I need the biaxial strain in the (001) plane at which HfNiGe2 (Pmc2_1) has a volume per atom of 16.758 Å³, with a tolerance of 0.020 Å³. To find it I ran PBE calculations in GPAW at several settings. For this check, calculations are possible at 0, +0.5, +1 and +1.5 % only, and I cannot add intermediate settings.

Starting point: 0 %, with a result of 16.564 Å³. Status: the value is too low. From physics, stretching a crystal usually gives it more volume. I therefore ran +1 % next, which returned 16.726 Å³. Since the change went the right way but fell short, the next setting is +1.5 %, further along. Result: 16.806 Å³. I have to report that none of the settings fits. +1 % and +1.5 % are neighbours and bracket 16.758 Å³, but both are outside tolerance. Of the two, +1 % is closer at 16.726 Å³. A linear estimate between them gives about +1.20 %.